Search for GaInAs2 (Cm): at what biaxial strain in the (001) plane is the density equal to 5.59 g/cm³, within 0.01 g/cm³? Each run is a PET-MAD-S 1.6 calculation in UPET 0.3.1. Runs are available only at -3, -2, -1 and 0 %.

Run 1 at 0 % gives 5.44 g/cm³.

The value is too low, and stretching a crystal usually lowers its density. So -1 % comes next. It gives 5.51 g/cm³.

By a straight line through the last two results, the target lies near -2.1 %. So the next run is at -2 %. It gives 5.59 g/cm³.

This is within the tolerance. The search ends.